## Finding the biaxial strain in the (001) plane that gives MgZnO2 (Pmn2_1) a chosen density

We want to know at which biaxial strain in the (001) plane the density of MgZnO2 (Pmn2_1) reaches 4.172 g/cm³, within 0.007 g/cm³. We answer this with PBE calculations in SIESTA 5.4.2. Runs are available at -2, -1, 0, +1 and +2 % and at no other settings.

The search opens with a run at +1 %, which gives 4.050 g/cm³. The value obtained so far is too low. Since stretching a crystal usually lowers its density, the next run uses −1 %, which gives 4.127 g/cm³. The linear estimate from the last two runs is about −2.2 %. The nearest setting we can use is −2 %, and it gives 4.170 g/cm³. With this result inside the tolerance, we stop after three runs.